# Finding the share of Se replaced by Te that gives PbSe (single layer) a chosen mean nearest-neighbour distance

The question was at which share of Se replaced by Te the mean nearest-neighbour distance of PbSe (single layer) reached 2.92 Å, within 0.01 Å. We answered it with PBE calculations in GPAW. We could run the calculations at 0, 25, 50, 75 and 100 % and at no other settings.

A first run at 25 % came out at 2.86 Å.

The result fell short. We needed a second point, so we ran at 50 %. The value was 2.92 Å. The target was 2.92 Å, and this result fell within the tolerance. The search ended.